Finding the biaxial strain in the (0001) plane that gives Al6GaSb2As5 (R3m) its wanted density

Calculations with PBEsol in VASP tell us at which biaxial strain in the (0001) plane the density of Al6GaSb2As5 (R3m) equals 4.026 g/cm³ within 0.009 g/cm³. Only the settings -1.6, -0.8, 0, +0.8 and +1.6 % are available for a run, and the search stays within them.

We start at 0 % and obtain 4.091 g/cm³. At this point the value is too high. The next run uses +0.8 %, because stretching a crystal usually lowers its density, and it gives 4.043 g/cm³. The last step goes the right way but not far enough, so we move on to +1.6 %. It gives 3.996 g/cm³. The search ends without a setting that fits. The results for the neighbours +0.8 % and +1.6 % enclose the target of 4.026 g/cm³, but each misses it by more than the tolerance. The best available choice is +0.8 %, which gives 4.043 g/cm³, while a straight line between the two points reaches 4.026 g/cm³ at about +1.09 %.